This search goes through 9 crystals of three elements to find one with a formation energy of -0.639 eV/atom within 0.090 eV/atom. Candidates are calculated one by one using WC in SIESTA 5.4.2.

For each candidate, the mean nearest-neighbour distance is known from previous calculations:

```
candidate  structure  mean nearest-neighbour distance (Å)
K3GaCl6        Fm-3m                               2.6839
W3MoO12         Pmm2                               1.8277
Nb4GeC3        P-43m                               2.1540
Ti3VO8          Cmmm                               1.9282
TiCuS2         P-3m1                               2.4533
LaOs3Si2      P6/mmm                               2.5930
CuCrO2          R-3m                               1.8771
Ta3Ru5W2      P4/mmm                               2.7147
AuSn2Bi        P-3m1                               2.9490
```

We can use a trend from earlier results here. For crystals of three elements, those with a larger mean nearest-neighbour distance mostly also have a higher formation energy.

1. First we calculate W3MoO12 and get -2.238 eV/atom.
2. The value is below the target, so we go to a larger mean nearest-neighbour distance. TiCuS2, with 2.4533 Å, gives -1.106 eV/atom.
3. A straight line through the last two results puts the target at a mean nearest-neighbour distance of about 2.7114 Å. Among the remaining candidates, Ta3Ru5W2 comes nearest (2.7147 Å), and it gives -0.101 eV/atom.
4. A linear estimate from the last two results points to a mean nearest-neighbour distance of roughly 2.5748 Å. The closest candidate left is LaOs3Si2, at 2.5930 Å, which gives -0.379 eV/atom.

After four runs, the search ends without a match. Going by the results so far and the rule we used to choose candidates, the crystal we want should have a mean nearest-neighbour distance between 2.4533 Å and 2.5930 Å, but none of the untried candidates falls in that range. The closest result was the one for LaOs3Si2, at -0.379 eV/atom.